**The band gap of Sr2NiMoO6 (Fm-3m) and the pressure needed to reach a given value**

Our aim is to find the pressure at which Sr2NiMoO6 (Fm-3m) has a band gap of 0.37 eV, within 0.02 eV. To this end we carry out a series of PBEsol calculations in the unnamed plane-wave code. The only settings at which we can run the calculation are -2, 0, 4.2, 9, 18 and 30 GPa.

The first run, at 0 GPa, gives 0.66 eV. The value is above the target, but from one run alone we cannot tell in which direction to go. A second run at 18 GPa gives 0.47 eV. A linear estimate from the last two runs places the target near 27.5 GPa. The nearest setting we can use is 30 GPa, and there the calculation gives 0.36 eV. The target is met at 30 GPa with 0.36 eV, and the search has taken three runs.